Problem: which of 14 crystals that contain palladium has a maximum zone-centre phonon frequency without LO shift of 1890 cm⁻¹, within 10 cm⁻¹? I calculate the maximum zone-centre phonon frequency without LO shift with LDA in Quantum ESPRESSO, one candidate at a time. Earlier calculations give the mean nearest-neighbour distance of each candidate, as listed below.

<table>
<tr><th>candidate</th><th>mean nearest-neighbour distance (Å)</th></tr>
<tr><td>TaPd (P4/mmm)</td><td>2.7607</td></tr>
<tr><td>HfInPd2 (Heusler)</td><td>2.7890</td></tr>
<tr><td>FePd (CsCl type)</td><td>2.5683</td></tr>
<tr><td>TiPdGe (half-Heusler)</td><td>2.5255</td></tr>
<tr><td>SrPd5 (P6/mmm)</td><td>2.7189</td></tr>
<tr><td>Cd3Pd2 (P-3m1)</td><td>2.6812</td></tr>
<tr><td>HfPdSn (half-Heusler)</td><td>2.7014</td></tr>
<tr><td>Li2AuPd (Heusler)</td><td>2.5421</td></tr>
<tr><td>ZrPdGe (half-Heusler)</td><td>2.6178</td></tr>
<tr><td>Li2CdPd (Heusler)</td><td>2.6137</td></tr>
<tr><td>HfGaPd2 (Heusler)</td><td>2.7205</td></tr>
<tr><td>PdPtSi (half-Heusler)</td><td>2.4356</td></tr>
<tr><td>Na2PdC2 (P-3m1)</td><td>1.9221</td></tr>
<tr><td>Li2AgPd (Heusler)</td><td>2.5579</td></tr>
</table>

In earlier results for crystals that contain palladium, the maximum zone-centre phonon frequency without LO shift is mostly lower when the mean nearest-neighbour distance is larger. This tells me which candidate to try.

1. I begin with Li2AgPd and get a maximum zone-centre phonon frequency without LO shift of 440 cm⁻¹.
2. Since that falls short, I pick Na2PdC2, with the smaller mean nearest-neighbour distance of 1.9221 Å. Its result is 1895 cm⁻¹.

The result is within the tolerance, so this is the crystal I wanted.